To find the strain along [001] under uniaxial stress that brings the density of AlRu (CsCl type) to 7.78 g/cm³ (within 0.01 g/cm³), I ran a series of PBE calculations in VASP. The only settings I can do runs at are -2.4, -1.2, 0, +1.2 and +2.4 %.

At 0 % the first calculation gives 7.85 g/cm³.

At this point the value is too high. Since stretching a crystal usually lowers its density, I moved to +2.4 %, which gave 7.78 g/cm³.

That falls inside the tolerance, and the search took two runs in total.